### Finding the pressure that gives TiWO4 (Pmn2_1) a set change in volume per atom

VASP calculations with PBEsol guide the search. The target is a change in volume per atom of −1.5 % for TiWO4 (Pmn2_1), within 0.1 %. We vary the pressure. The runs exist for 2, 4, 6 and 8 GPa, and for no other settings.

The first run, at 2 GPa, gives −0.8 %. The first run used a setting at one end of the range and gave a value that is too high. Only settings on one side remain. The next run therefore uses 6 GPa, which gives −2.3 %. The linear estimate from the last two runs is about 3.9 GPa. The nearest setting we can use is 4 GPa. The result is −1.5 %. That is close enough to −1.5 %, and we stop here after three runs.